Among 12 crystals that contain fluorine, one with a band gap of 5.215 eV is sought. The tolerance is 0.200 eV. Candidates are calculated one after the other with revPBE in FLEUR. Before these calculations, the structures had been relaxed with PBEsol. Each candidate's mean atomic mass is given in the following table.

```
candidate  structure  mean atomic mass (u)
LaOF          P4/nmm                    58
YOF             R-3m                    41
Li3Cl2F       I4/mmm                    18
SrIF          P4/nmm                    78
MgF2          rutile                    21
Na3Cl2F       I4/mmm                    26
SrF2        fluorite                    42
CsTlF2        P4/mmm                    94
PbClF         P4/nmm                    87
CsKF2         P4/mmm                    53
LaSF          P4/nmm                    63
CsGeI2F       P4/mmm                    96
```

Among crystals that contain fluorine, a higher mean atomic mass mostly goes with a smaller band gap. Earlier results show this. The choice of candidate follows from it. The opening candidate is SrIF, with a result of 4.522 eV. That is too low. The next candidate has a lower mean atomic mass. It is LaSF, with a mean atomic mass of 63 u. It gives 1.461 eV. The value for LaSF lies further off than before. Other things besides the mean atomic mass matter. The search proceeds. To bring the value up, the next candidate needs a lower mean atomic mass. That is Li3Cl2F, with 18 u, which gives 6.455 eV. A straight line through the last two results puts the target at a mean atomic mass of about 29 u. Of the remaining candidates, Na3Cl2F comes nearest, at 26 u. It gives 5.308 eV. This is the crystal sought. The search is complete.